**Finding the share of N replaced by B that gives Hf3CN2 (P-3m1) a wanted lattice parameter a**

Here we search for the share of N replaced by B that gives Hf3CN2 (P-3m1) a lattice parameter a of 3.2192 Å, within 0.0020 Å, using PBEsol in VASP. The choice is limited to 0, 5.56, 12.5 and 25 %, the only settings at which runs can be made.

Start with 5.56 %: the result is 3.2149 Å. The result lies below the target. A second run at 25 % shows which way to go: it gives 3.2322 Å. A straight line through the last two runs reaches the target at about 10.4 %. The nearest available setting is 12.5 %, which gives 3.2251 Å. Here the search ends without a match. The results for 5.56 % and 12.5 % bracket 3.2192 Å, but neither is close enough. The best available is 5.56 %, giving 3.2149 Å. Straight-line interpolation puts the target at about 8.5 %.

The table below lists all runs described above, in the order in which they were made.

```
share replaced (%)	a (Å)
5.56	3.2149
25	3.2322
12.5	3.2251
```